Finding the biaxial strain in the (0001) plane that gives Rb3As (P6_3/mmc) a chosen maximum zone-centre phonon frequency without LO shift

The question was at which biaxial strain in the (0001) plane the maximum zone-centre phonon frequency without LO shift of Rb3As (P6_3/mmc) reached 98 cm⁻¹, within 1 cm⁻¹. We answered it with MACE-MPA-0 calculations in MACE. The answer had to come from runs at -2, -1, 0, +1 and +2 %. Those were the only settings allowed.

A first run at -2 % came out at 109 cm⁻¹. The first run had used the setting at one end of the range. Its result was too high. Only settings on one side were left. The next was 0 %. It gave 98 cm⁻¹. With 98 cm⁻¹ at 0 %, the target was met. In total we made two runs.